For AlN (wurtzite), which strain along [1-100] under uniaxial stress gives a transverse strain of 1.211 %, within 0.100 %? We answer this with calculations in LAMMPS, using MEAM. A run may be requested at -3, -1.5, +1.5 and +3 %, but not at any other setting.

The search starts at +1.5 %. The result there is -0.552 %. The current value is too low. It is known that a crystal that is stretched in one direction usually shrinks across it, so the appropriate next step is -3 %, for which the value is 1.242 %. That is close enough to the target to count, and the search ends here.